The task is to find, among 11 films with (10-10) faces, one whose surface energy is 1.780 J/m² within 0.080 J/m². Candidates are calculated one by one with SevenNet-0, using SevenNet. Values of the mean nearest-neighbour distance, known from earlier calculations, are available for all candidates and are gathered below.

| candidate | crystal structure | film | mean nearest-neighbour distance (Å) |
|---|---|---|---|
| TiMoC2(10-10) | R-3m | 3.5 Å | 2.0435 |
| SiPb(10-10) | wurtzite | 7.7 Å | 2.7220 |
| W2Mo(10-10) | CdI2 type | 11.6 Å | 2.5321 |
| Sc2InN3(10-10) | P-3m1 | 5.6 Å | 2.0251 |
| Hf2CO(10-10) | R-3m | 4.7 Å | 2.1066 |
| LiPt2Sn(10-10) | P6_3/mmc | 11.7 Å | 2.6584 |
| GaAs(10-10) | wurtzite | 17.5 Å | 2.4665 |
| Pd2Si(10-10) | P-62m | 22.4 Å | 2.4478 |
| Li5Mg(10-10) | P-62m | 4.6 Å | 3.0453 |
| YSc2N3(10-10) | P-3m1 | 5.6 Å | 2.0230 |
| ScGa2InO6(10-10) | P-3m1 | 5.7 Å | 1.9603 |

Among films with (10-10) faces, a larger mean nearest-neighbour distance has mostly gone together with a lower surface energy in earlier results, and the search makes use of this.

The search starts with Sc2InN3(10-10). Its surface energy is 2.130 J/m². With the last value too high, TiMoC2(10-10) is taken next, as its mean nearest-neighbour distance (2.0435 Å) is larger. The calculation yields 2.351 J/m². Contrary to the rule of thumb, TiMoC2(10-10) lies further from the target than the previous candidate. The mean nearest-neighbour distance alone does not decide the outcome, and the search goes on. Being too high, the value points to a larger mean nearest-neighbour distance. Accordingly, Hf2CO(10-10) (2.1066 Å) is calculated next, giving 1.816 J/m². With this result inside the tolerance, the search among the crystals stops here.